Searching crystals of space group R3 that contain oxygen for a given band gap

Which of 12 crystals of space group R3 that contain oxygen has a band gap of 4.79 eV, within 0.07 eV? Candidates are calculated one at a time, using B3LYP in VASP. The structures were relaxed beforehand with PBEsol.

Below, each candidate appears with its known mean atomic mass.

```
candidate   mean atomic mass (u)
Pt3TeO6                       81
ScGaBi2O6                     63
Y2ScAlO6                      35
ScAlGaBiO6                    45
LuAlIn2O6                     53
AlGa3O6                       33
Al2GaInO6                     33
YAlIn2O6                      44
NaLiGeTeO6                    33
La3ScO6                       56
AlIn3O6                       47
AlGa2InO6                     38
```

Earlier results for crystals of space group R3 that contain oxygen show a trend. Those with a higher mean atomic mass mostly have a smaller band gap. This guides the choice. First up: AlIn3O6, with a calculated band gap of 3.75 eV. This undershoots. The search turns to Y2ScAlO6, whose mean atomic mass is lower at 35 u. The result is 6.70 eV. Fitting a straight line to the last two points gives a mean atomic mass of about 43 u. YAlIn2O6, at 44 u, is the nearest match left. It yields 4.59 eV. The result is too low. Next is AlGa2InO6, with a lower mean atomic mass (38 u). It gives 4.76 eV. This is the crystal that was looked for. The search took four runs.